## Finding the biaxial strain in the (010) plane at which SiGeP2O (P2_1) reaches a target minimum direct gap

The aim is the biaxial strain in the (010) plane at which SiGeP2O (P2_1) has a minimum direct gap of 2.270 eV, to within 0.009 eV. Calculations use HSE06@PBE in GPAW 26.7.0. The crystal structures were relaxed beforehand with r2SCAN. The choice is limited to 0, +0.5, +1 and +1.5 %, since calculations are possible at these settings and at no others.

At +1.5 %, the first calculation gives 2.335 eV. The first run used the setting at one end of the range, and its result was too high. Only settings on one side remain, so the next run used +1 %, which gave 2.295 eV. Drawing a straight line through the last two results puts the target near +0.69 %. The run at +0.5 %, the nearest setting, gives 2.252 eV. No setting reaches the target. The neighbouring settings +0.5 % and +1 % bracket 2.270 eV, but neither result is within the tolerance. The closer one is +0.5 %, at 2.252 eV, and a straight line between the two results would reach the target at about +0.71 %.